The question addressed here is which of 10 films with (010) faces has an ionisation energy of 4.7 eV, within 0.1 eV. The ionisation energy is calculated for one candidate at a time with LDA in VASP. Structural relaxation preceded these calculations and was performed with PBEsol. Earlier calculations provide the band gap of each candidate, as listed in the following table.

| candidate | crystal structure | film | band gap (eV) |
|---|---|---|---|
| Hg6Te5Se(010) | Cm | 13.7 Å | 0.170 |
| GeSnTe2(010) | Cm | 8.6 Å | 0.415 |
| Pb5SeS4(010) | Immm | 8.9 Å | 0.729 |
| TaVO5(010) | P2_1/m | 5.6 Å | 2.013 |
| Al2GaIn2As5(010) | Cm | 8.3 Å | 1.057 |
| Y2Sc2InN5(010) | Immm | 9.3 Å | 0.648 |
| Si2GeC(010) | Cm | 6.8 Å | 0.309 |
| AlIn4As2P3(010) | Cm | 8.3 Å | 1.173 |
| Si3GeO8(010) | Immm | 9.0 Å | 2.995 |
| ZrInAgTe3(010) | P2_1/m | 4.1 Å | 0.958 |

Earlier results for films with (010) faces show that those with a larger band gap mostly have a higher ionisation energy, and this tendency guides the choice of candidates.

For Al2GaIn2As5(010), the first candidate, the ionisation energy is found to be 5.3 eV. Since the value exceeds the target, the search turns to a crystal with a smaller band gap, namely Y2Sc2InN5(010) (0.648 eV). The result is 4.0 eV. A linear estimate based on the last two calculations gives a band gap of approximately 0.868 eV. The search continues with ZrInAgTe3(010), whose band gap of 0.958 eV is the nearest available, and obtains 5.6 eV. The last two results, taken along a straight line, suggest a band gap near 0.784 eV. Among those not yet calculated, Pb5SeS4(010) comes closest at 0.729 eV. Its result is 4.6 eV. With 4.6 eV, Pb5SeS4(010) satisfies the target of 4.7 eV, after four runs.